### The minimum direct gap we want: a search through crystals of space group I-4m2

I search 11 crystals of space group I-4m2 for a minimum direct gap of 0.94 eV, within 0.10 eV. Each candidate gets its own LDA calculation in Quantum ESPRESSO 7.5.

For each candidate, the mean atomic mass is already known. The table gives it.

| candidate | mean atomic mass (u) |
|---|---|
| AlB2As3 | 46 |
| Cd4PbSeS4 | 86 |
| Sn2CO2 | 56 |
| Al3AsP2 | 36 |
| TaNbB2O8 | 35 |
| Cd4SnSeS4 | 78 |
| Zn5TeS4 | 58 |
| ZrBN2Cl | 33 |
| HfTiSiGeO8 | 38 |
| ZrGeO4 | 38 |
| Al2InSb3 | 89 |

The choice follows a trend from earlier results for crystals of space group I-4m2: a higher mean atomic mass mostly comes with a smaller minimum direct gap.

For Al2InSb3, the first candidate, the minimum direct gap comes out at 0.83 eV.

Since the result lies below the target, I pick Cd4PbSeS4, whose mean atomic mass is lower at 86 u. It gives 0.96 eV.

This lies within the tolerance, so the search ends with this crystal after two runs.